# How I found the biaxial strain in the (001) plane for a chosen density in WMo3O12 (Pm)

I searched for the biaxial strain in the (001) plane at which the density of WMo3O12 (Pm) comes to 5.37 g/cm³, with a tolerance of 0.01 g/cm³, running rev-vdW-DF2 in VASP 6.6.1. The only settings I can do runs at are 0, +1.5, +3 and +4.5 %.

My first run was at 0 %, which gives 5.40 g/cm³. The result so far is too high, and stretching a crystal usually lowers its density. That points to +3 %, and the run there gave 5.31 g/cm³. A linear estimate from the last two runs gives roughly +1.0 %, so the next run was at +1.5 %, the closest I can do, with 5.37 g/cm³. +1.5 % meets the target with 5.37 g/cm³, so I stopped there after three runs.